Among 13 crystals of three elements, the aim is one with a volume per atom of 16.5 Å³, within 0.7 Å³. Candidates are calculated one after another with revPBE+D3(BJ) in CP2K. Each candidate's mean atomic mass is known beforehand and listed here.

| candidate | mean atomic mass (u) |
|---|---|
| AlIn2As3 (P3m1) | 80 |
| Si2GeN4 (P2_1/m) | 26 |
| AlIn6P7 (R3m) | 67 |
| Ba2PCl (R-3m) | 85 |
| Zn3N2O8 (P2_1/c) | 27 |
| Sb2Te2S (R3m) | 106 |
| Cd2SeS (P3m1) | 84 |
| InBiSe2 (R-3m) | 120 |
| AgIO4 (I-42m) | 50 |
| Si2PbN4 (Cc) | 46 |
| Al2SbP (R3m) | 52 |
| AgBiSe2 (R-3m) | 119 |
| Ca3PbO (Pm-3m) | 69 |

The choice of candidates rests on earlier results for crystals of three elements: those with a higher mean atomic mass mostly have a larger volume per atom.

1. The first candidate is InBiSe2, with a volume per atom of 27.3 Å³.
2. That is too high, so the next candidate has a lower mean atomic mass: AlIn2As3, at 80 u. It gives 26.1 Å³.
3. Too high. I moved to a lower mean atomic mass with AgIO4 (50 u), which gives 16.6 Å³.

This is the crystal in question. The search is finished after three runs.